### The biaxial strain in the (0001) plane required for a chosen strain normal to the plane in Na2CoNiO4 (P-3m1)

Find the biaxial strain in the (0001) plane for which the strain normal to the plane of Na2CoNiO4 (P-3m1) is -0.5 %, to within 0.1 %. The strain normal to the plane comes from PBEsol calculations in VASP 6.6.1. The available settings are -1.6, -0.8, +0.8 and +1.6 %. There are no runs at any other setting.

The first calculation, at -1.6 %, yields 1.1 %. Current value: too high. The physics says that a crystal that is stretched in a plane usually gets thinner across it, so the next setting is +0.8 %, and it yields -0.5 %. That meets the target of -0.5 % within the tolerance, which ends the search.